Search among crystals of space group P2_1/m for a target shear modulus

Among 9 crystals of space group P2_1/m, one with a shear modulus of 49 GPa ± 2 GPa is to be found. SevenNet-l3i5 calculations in SevenNet 0.13.0 are made for one candidate at a time. Values of volume per atom, known for each candidate from previous calculations, are summarised in the following table.

```
candidate	volume per atom (Å³)
HfTi2N3	10.35
ZrGeO4	11.98
VCo2PdSi2	12.42
CoPtSi2	13.49
Ge2SnN4	14.18
PtIrSi2	15.07
Pt2SiGe	16.28
CoNiB2	7.95
ZrHfSe4	23.38
```

The candidates were chosen with the help of a trend seen in earlier results for crystals of space group P2_1/m: where the volume per atom is larger, the shear modulus is mostly lower.

For VCo2PdSi2, the first candidate, a shear modulus of 60 GPa is calculated. Since the value is too high, a larger volume per atom is looked for. Ge2SnN4 (14.18 Å³) is chosen and gives 51 GPa. With this, the sought crystal is found, and no further candidates were calculated.